Among 13 crystals that contain zinc, one is sought whose maximum zone-centre phonon frequency without LO shift lies within 20.0 cm⁻¹ of 693.8 cm⁻¹. The maximum zone-centre phonon frequency without LO shift is obtained candidate by candidate from r2SCAN calculations in the unnamed code.

The table below lists the bulk modulus for each candidate, taken from earlier calculations.

```
candidate,structure,bulk modulus (GPa)
Mg3ZnIn2,P-62m,46.65
ZnSnO3,R3c,194.81
ZnCdO2,P-4m2,126.81
ZnSe,wurtzite,64.96
ZnO,wurtzite,150.10
ZnNi2Ge,Heusler,175.93
LaZnSbSe,P4/nmm,40.47
MgZn3O4,P3m1,143.15
Zn6SnO8,Fm-3m,158.85
ZnCu2GeSe4,I-42m,68.05
ZnGeAs2,I-42d,69.89
Zn2CdO3,P6_3mc,128.85
Mg7ZnSe8,Cmmm,67.75
```

For crystals that contain zinc, earlier calculations indicate that the maximum zone-centre phonon frequency without LO shift is mostly higher where the bulk modulus is higher. The selection of candidates follows this trend. The first candidate is ZnCdO2, with a maximum zone-centre phonon frequency without LO shift of 509.8 cm⁻¹. With the result below the target, ZnNi2Ge follows, having a bulk modulus of 175.93 GPa, which is higher. Its result is 218.7 cm⁻¹. The value for ZnNi2Ge departs from the target rather than approaching it, so the bulk modulus is only a partial guide. With the result below the target, ZnSnO3 follows, having a bulk modulus of 194.81 GPa, which is higher. Its result is 700.4 cm⁻¹. As the value meets the target of 693.8 cm⁻¹ within the tolerance, the search ends with this crystal.